The question is which of 12 crystals of space group P6_3/mmc reaches a density of 4.8 g/cm³, give or take 0.4 g/cm³. Each candidate gets its own PBE calculation in VASP 6.6.1.

The table below gives the mean atomic mass for all candidates, known in advance.

| candidate | mean atomic mass (u) |
|---|---|
| As3O2 | 51.4 |
| SbSe | 100.4 |
| As2Se | 76.3 |
| NaTa2 | 128.3 |
| YN | 51.5 |
| HgBr3 | 110.1 |
| Nb2W | 123.2 |
| LiOs2 | 129.1 |
| ZrTa3 | 158.5 |
| Si4Ge | 37.0 |
| Os2O | 132.2 |
| CaBC | 21.0 |

In crystals of space group P6_3/mmc, the trend from earlier results is that the density is mostly higher where the mean atomic mass is higher. We'll let that guide the choice.

Our first calculation is for ZrTa3, and it gives 12.8 g/cm³. The value being too high, the search turns to As2Se, which has a lower mean atomic mass (76.3 u). Its calculated value is 5.8 g/cm³. A linear estimate from the last two runs points to a mean atomic mass of around 64.6 u. So next is YN, at 51.5 u, and the result is 5.0 g/cm³. That's within the tolerance of the target, so we have found our crystal.